Question: which of 16 films that contain potassium reaches an electron affinity of 1.013 eV, within 0.100 eV? I answer it one calculation at a time, with HSE06@PBE in GPAW. Structural relaxation was done separately, with r2SCAN.

I start from the band gaps calculated earlier for each candidate.

\begin{tabular}{lrrr}
\hline
candidate & crystal structure & film & band gap (eV) \\
\hline
K2S(111) & antifluorite & 17.0 Å & 3.0 \\
K2PtC2(11-20) & P-3m1 & 10.4 Å & 1.4 \\
CsKF2(110) & P4/mmm & 8.6 Å & 6.2 \\
K2SiF6(110) & Fm-3m & 8.6 Å & 8.9 \\
KBrO3(11-20) & R3m & 11.9 Å & 5.5 \\
K5Br2Cl3(100) & C2/m & 6.6 Å & 4.4 \\
KNaTe(001) & Pnma & 4.6 Å & 2.5 \\
KIO3(11-20) & R3m & 9.2 Å & 4.4 \\
KSrCO3F(11-20) & P-6m2 & 13.1 Å & 5.3 \\
KInS2(11-20) & R-3m & 7.8 Å & 3.4 \\
KHgSe(001) & C2/m & 7.2 Å & 1.5 \\
KSb2(010) & C2/m & 8.4 Å & 0.7 \\
KClO3(010) & P2\_1/m & 5.6 Å & 7.0 \\
KAlMo2O8(10-10) & P-3m1 & 4.9 Å & 2.0 \\
KCl(110) & rock salt & 8.8 Å & 5.6 \\
KBiS2(11-20) & R-3m & 4.2 Å & 3.1 \\
\hline
\end{tabular}

I rely on a trend seen in earlier results for films that contain potassium: a larger band gap usually means a smaller electron affinity. I begin with KBiS2(11-20) and get an electron affinity of 1.904 eV. That is above the target. Next is KIO3(11-20), with a larger band gap of 4.4 eV. Result: 2.586 eV. KIO3(11-20) went the wrong way, contrary to the rule of thumb. The band gap does not decide everything. The search goes on. Since the value is too high, we try KClO3(010), which has a larger band gap (7.0 eV). Result: 1.012 eV. That matches 1.013 eV, so the search ends here.